We sought the biaxial strain in the (0001) plane at which the density of Ta4Nb3C7 (R-3m) reaches 11.55 g/cm³, within 0.04 g/cm³, using PBEsol calculations in Quantum ESPRESSO 7.5. Runs are available at -3, -1.5, 0, +1.5 and +3 % and at no other settings.

We began at 0 %, which yields 11.75 g/cm³. Given that stretching a crystal usually lowers its density, and that the value found so far is too high, the search continues at +1.5 %. The result there is 11.54 g/cm³. With the target of 11.55 g/cm³ now matched within the tolerance, the search ends after two runs.